Finding a target ionisation energy within films with (11-20) faces

Here I try to find, out of 10 films with (11-20) faces, one whose ionisation energy is 5.52 eV within 0.03 eV. Each candidate is calculated separately with PBEsol in the unnamed code. The band gap of each candidate is known from earlier calculations and is listed below.

```
candidate	crystal structure	film	band gap (eV)
AlInSbAs(11-20)	P3m1	13.0 Å	0.8
In20As3P15N2(11-20)	–	10 Å, N at the surface	0.8
Ga2In2AsN3(11-20)	R3m	3.5 Å	1.7
AmRbO2F2(11-20)	R-3m	4.2 Å	0.2
Ga4InP5(11-20)	R3m	3.9 Å	1.8
In4AsP3(11-20)	R3m	6.3 Å	0.5
Si2Ge3C(11-20)	P3m1	3.7 Å	0.5
Zn3HgS4(11-20)	P3m1	3.9 Å	2.4
Mg2ZnCdO4(11-20)	P3m1	5.0 Å	1.7
In20Sb2As3P15(11-20)	–	10 Å, Sb at the surface	0.9
```

Among films with (11-20) faces, those with a larger band gap have mostly shown a higher ionisation energy in earlier results. I relied on this when selecting candidates. I start with AlInSbAs(11-20), whose ionisation energy comes out at 4.92 eV. The last result falls short, so I turn to Ga2In2AsN3(11-20), whose band gap of 1.7 eV is larger. This gives 5.52 eV. This crystal meets the target of 5.52 eV, which ends the search.